This page records a search for the pressure that brings the effective electron mass of CO2 (Pa-3) to 0.902 mₑ (tolerance 0.008 mₑ), using LDA as implemented in ABINIT. All calculations start from structures relaxed with HSE06+D3. Runs can be carried out at 0, 1.5, 3 and 6 GPa and at no other settings.

The first run, at 0 GPa, gives 0.742 mₑ.

With the first run at the outermost setting and its value too low, only settings on the opposite side are left to consider. The next run, at 1.5 GPa, gives 0.748 mₑ.

Since the last change was in the correct direction but insufficient, 3 GPa is tried next and yields 0.772 mₑ.

Continuing beyond the last setting to 6 GPa gives 0.903 mₑ, as the previous step had not gone far enough.

This result is close enough to the target, within the stated tolerance, and the search ends at this point.